This search runs through 15 crystals of space group Cm to find a band gap of 0.98 eV, allowing 0.10 eV. Calculations with PBEsol in VASP 6.6.1 are done for one crystal at a time. Known values of mean atomic mass for the candidates are listed below.

| candidate | mean atomic mass (u) |
|---|---|
| Au3SiSn3 | 139.30 |
| Hg5SeS4 | 121.02 |
| TaNbSe5 | 95.53 |
| Si4GePb2C5 | 54.95 |
| Sc2GaN3 | 33.61 |
| YAl2Ga2InN6 | 40.10 |
| K4AgAuSbAs | 82.24 |
| Al3Ga3InAs7 | 66.38 |
| Sc2AlGa3N6 | 34.18 |
| In4CdSb4Se | 113.77 |
| Cd10TeSe8S | 95.78 |
| Ge7C | 65.05 |
| VW2MoO10 | 48.18 |
| AlGa2In2AsP4 | 59.49 |
| HfGa4Si2GeO14 | 36.83 |

Earlier results for crystals of space group Cm show that those with a higher mean atomic mass mostly have a smaller band gap. This guides the choice.

Starting with In4CdSb4Se, the result is 0.00 eV. The value lies below the target. Next comes K4AgAuSbAs, which has a lower mean atomic mass, namely 82.24 u, and gives 1.02 eV. This crystal fulfils the condition. The search ends after two runs.